For 12 crystals that contain selenium, the task is to find one whose volume per atom equals 26.26 Å³ within 0.60 Å³, by calculating the volume per atom of single candidates in UPET with PET-MAD-S 1.6.

The table below lists the candidates together with their mean atomic mass, which is available beforehand.

| candidate | structure | mean atomic mass (u) |
|---|---|---|
| ScPb2PSe6 | Fm-3m | 96 |
| InCuSeS | Pmm2 | 72 |
| Hg4Te2SeS | P3m1 | 146 |
| Zn3Hg2PbSe6 | Cm | 107 |
| Cd3HgTe2SeS | P3m1 | 113 |
| MgZnSeS | P3m1 | 50 |
| Rb2CdSe2O6 | R-3m | 49 |
| Cu6SeC | P-6m2 | 59 |
| LiIn2BiSe2 | I-4m2 | 101 |
| ZnHg3SeS3 | Pm | 105 |
| Cd5HgTeSe5 | Cm | 107 |
| Ge3SnTe2Se2 | Pmmm | 94 |

Among crystals that contain selenium, a higher mean atomic mass has mostly been found together with a larger volume per atom in earlier results, and the search is guided accordingly.

MgZnSeS was calculated first and yielded 22.79 Å³. Being below the target, the result points to a higher mean atomic mass. For InCuSeS (mean atomic mass 72 u), the calculation gave 22.84 Å³. As the last result is too low, ScPb2PSe6, with a higher mean atomic mass (96 u), was calculated next and gave 25.27 Å³. To bring the value up, the next pick had a higher mean atomic mass. It was ZnHg3SeS3, whose mean atomic mass was 105 u, and the result was 25.22 Å³. Contrary to expectation, ZnHg3SeS3 gave a result further from the target, so the mean atomic mass cannot serve as the sole guide. Further candidates are considered. As the last result is too low, Cd3HgTe2SeS, with a higher mean atomic mass (113 u), was calculated next and gave 31.14 Å³. Since the value was above the target, Zn3Hg2PbSe6 was tried next, with a lower mean atomic mass of 107 u. The result was 26.77 Å³. The value falls within the tolerance, so the search was stopped at this crystal.